The task is to find the biaxial strain in the (0001) plane giving Tl (hcp) an in-plane stress of 0.354 GPa, to within 0.050 GPa. Runs are done with r2SCAN in the unnamed plane-wave code. Calculations can be run at -1, -0.5, +0.5 and +1 % and at no other settings.

Starting at +0.5 % gives 0.254 GPa.

So far the result is too low, and more stretching needs more tensile stress. The search therefore moves to +1 %, giving 0.514 GPa. The target of 0.354 GPa lies between the results for +0.5 % and +1 %, which are neighbouring settings, but neither result is within tolerance. The closest is +0.5 %, with 0.254 GPa. A straight line between the two results reaches the target at about +0.69 %.